Among 12 crystals that contain barium, one is sought whose transverse speed of sound equals 1.90 km/s within 0.07 km/s. Each candidate is calculated in turn with PBE in SIESTA.

For each candidate, the mean nearest-neighbour distance has already been calculated. These values are given in the table that follows.

| candidate | structure | mean nearest-neighbour distance (Å) |
|---|---|---|
| Ba2LaNbO6 | C2/m | 2.199 |
| Ba2LuNbO6 | Fm-3m | 2.229 |
| BaCa3 | Fm-3m | 3.868 |
| BaPdO2 | P4/mmm | 2.266 |
| BaSnS2 | R-3m | 3.065 |
| Ba2YNbO6 | Fm-3m | 2.236 |
| BaSrHf2O6 | Fm-3m | 2.264 |
| Ba4Se3S | Pm-3m | 3.314 |
| BaI2 | fluorite | 3.612 |
| Ba2SeS | P4/mmm | 3.286 |
| Ba2NbAlO6 | Fm-3m | 2.172 |
| BaF2 | fluorite | 2.702 |

In earlier results for crystals that contain barium, those with a larger mean nearest-neighbour distance mostly had a lower transverse speed of sound. The search relies on this trend when choosing candidates.

For the first candidate, BaF2, the calculated transverse speed of sound is 2.37 km/s. The result lies above the target, so the search turns to BaSnS2, whose mean nearest-neighbour distance of 3.065 Å is larger. Its calculated value is 2.38 km/s. With BaSnS2, the result moves away from the target rather than toward it. The mean nearest-neighbour distance is evidently not all that counts, and further candidates are needed. Because the last result is too high, the search moves to a crystal with a larger mean nearest-neighbour distance, namely Ba4Se3S (3.314 Å). The result is 2.21 km/s. A linear estimate from the last two results suggests a mean nearest-neighbour distance of roughly 3.768 Å. The closest remaining candidate is BaCa3 (3.868 Å), which yields 1.91 km/s. Since this result is within the tolerance of the target value, the search among the candidates is complete.